# Which share of O replaced by Se gives the target lattice parameter b in YTaO4 (P2/c)

Runs in UPET 0.3.1 with PET-OMat-S are used to find the share of O replaced by Se at which the lattice parameter b of YTaO4 (P2/c) comes to 5.57 Å, to within 0.03 Å. Calculations are limited to 0, 3.12, 6.25 and 12.5 %.

Starting at 12.5 %, the value comes out at 6.19 Å. 6.25 % comes next and gives 6.14 Å. The opening run, made at the end of the range, came out too high, which left only one direction to search. That moved towards the target without reaching it, so the next run goes further, to 3.12 %. It gives 5.79 Å. Drawing a straight line through the last two results puts the target near 1.2 %. At 0 %, the nearest available, the value is 5.56 Å. That meets the target of 5.57 Å within the tolerance, so no further runs are needed.